At which biaxial strain in the (001) plane does the volume per atom of Ta2VC3 (I4/mmm) come to 10.281 Å³, within 0.020 Å³? Calculations with LDA, performed in GPAW, are used to answer this. Only the following settings can be evaluated: -0.75, 0, +0.75 and +1.5 %.

The search begins at 0 %, which gives 10.160 Å³. With the result too low, the next setting is chosen on the side indicated by physics: stretching a crystal usually gives it more volume. The run at +0.75 % returns 10.284 Å³. This satisfies the tolerance, and the search is concluded.